The question addressed is which of 13 crystals of space group P3m1 reaches a density of 5.406 g/cm³, within 0.100 g/cm³. The density is obtained candidate by candidate from PET-MAD-S 1.6+D3(BJ) calculations in UPET.

For all candidates, the mean atomic mass is available in advance, as shown below.

```
candidate   mean atomic mass (u)
SiSeS                       46.4
Ga3InAs4                    78.0
Zn3HgS4                     65.6
Al2BP2N                     23.5
Ga7InN8                     44.7
W2Mo2Se7S                   95.4
Hf4SeS7                     84.8
HfSnSe2S2                   86.5
YGaP2                       55.1
ScAl2Ga3N6                  32.7
Al2GaN3                     27.6
In4TeSe2S                   97.1
GaInS2                      62.2
```

Since earlier results for crystals of space group P3m1 show a higher density mostly where the mean atomic mass is higher, the candidates are chosen with this in view.

The first calculation, for Zn3HgS4, gives 5.255 g/cm³. Since the result is too low, the search moves to a higher mean atomic mass. The candidate Ga3InAs4, whose mean atomic mass is 78.0 u, gives 5.429 g/cm³. It is thus the crystal that was sought, and the search ends here.